**Films that contain cadmium: search for a crystal with the required band gap**

The objective was a band gap of 1.848 eV, within 0.060 eV, from one of 10 films that contain cadmium. Candidates were calculated one after another in VASP 6.6.1 with PBEsol.

From earlier calculations, the mean nearest-neighbour distance was available for every candidate:

| candidate | crystal structure | film | mean nearest-neighbour distance (Å) |
|---|---|---|---|
| Cd5Te4Se(11-20) | R3m | 9.1 Å | 2.72 |
| CdSe(110) | zinc blende | 6.5 Å | 2.59 |
| CdHgPt2Pb2(110) | – | 9 Å, Hg at the surface | 2.77 |
| CdBiS2Br(010) | C2/m | 6.0 Å | 2.59 |
| CaCdAu2(110) | Heusler | 7.3 Å | 2.90 |
| ZrCd2(110) | I4/mmm | 4.4 Å | 2.96 |
| Cd2PI(11-20) | P3m1 | 6.5 Å | 2.56 |
| Li2Mg15Cd3(111) | – | 13 Å, Li at the surface | 3.10 |
| CdHgSeS(11-20) | P3m1 | 4.2 Å | 2.48 |
| CdCu2GeSe4(100) | I-42m | 8.6 Å | 2.35 |

For films that contain cadmium, earlier results indicated that the band gap was mostly smaller where the mean nearest-neighbour distance was larger. The search made use of this. Run one was done for Li2Mg15Cd3(111) and gave 0.000 eV. The value was below the target. CdHgSeS(11-20) followed, with a smaller mean nearest-neighbour distance of 2.48 Å, and yielded 1.812 eV. This crystal matched the requirement, and the search ended after two runs.